### The search for a given minimum optical phonon frequency among crystals of space group Imm2 that contain tellurium

This section searches 11 crystals of space group Imm2 that contain tellurium for one whose minimum optical phonon frequency equals 47.87 cm⁻¹, allowing a deviation of 2.00 cm⁻¹. Each candidate is calculated separately in LAMMPS with Stillinger-Weber. Values of the mean nearest-neighbour distance, obtained in earlier calculations, are available for all candidates and are given below.

```
candidate     mean nearest-neighbour distance (Å)
CdHg2Te2S                                   2.678
Zn3Te2Se                                    2.525
Hg5Te4Se                                    2.733
ZnHg2Te3                                    2.697
Cd5TeSe4                                    2.637
Zn5TeSe3S                                   2.457
Zn3TeSe2                                    2.494
Cd2Hg3Te3Se2                                2.704
Zn2HgTe2Se                                  2.589
Cd4HgTe3Se2                                 2.717
Hg5Te4S                                     2.692
```

In selecting candidates, use is made of the observation, based on earlier results for crystals of space group Imm2 that contain tellurium, that a larger mean nearest-neighbour distance is mostly associated with a lower minimum optical phonon frequency.

Starting with Zn3TeSe2, the calculated minimum optical phonon frequency is 89.89 cm⁻¹. The result is above the target, which points to a crystal with a larger mean nearest-neighbour distance. For Cd4HgTe3Se2, with a mean nearest-neighbour distance of 2.717 Å, the value obtained is 39.01 cm⁻¹. A straight line through the last two results places the target at a mean nearest-neighbour distance of about 2.678 Å. Of the remaining candidates, CdHg2Te2S comes nearest, with 2.678 Å, and it gives 48.00 cm⁻¹. The deviation from the target lies within the tolerance. This crystal is accordingly the one sought, found after three runs.